# Finding a match in mean nearest-neighbour distance among crystals of space group R-3m that contain tin

Among 14 crystals of space group R-3m that contain tin, I looked for one with a mean nearest-neighbour distance of 2.414 Å, give or take 0.030 Å. Each candidate was calculated separately with PET-OMAD-S in UPET. Here are the candidates with their known mean atomic mass:

| candidate | mean atomic mass (u) |
|---|---|
| CdSn3Se4 | 98 |
| PtSn3S8 | 67 |
| Hf3Sn3N8 | 72 |
| SnP3 | 53 |
| TiSnN2 | 49 |
| SiSn3S8 | 53 |
| Ag2Sn | 111 |
| NaSn2As2 | 82 |
| Si4Sn | 46 |
| ZrSn3S8 | 59 |
| Li5Sn2 | 39 |
| PbSnS2 | 98 |
| SnPb | 163 |
| CuSn | 91 |

Looking at earlier results for crystals of space group R-3m that contain tin, those with a higher mean atomic mass tend to have a larger mean nearest-neighbour distance. I used that to pick candidates. The first calculation is for ZrSn3S8. It gives 2.569 Å. Since the result is above the target, I picked a crystal with a lower mean atomic mass, Si4Sn with 46 u, and got 2.395 Å. This crystal fits 2.414 Å, which means the search is over after two runs.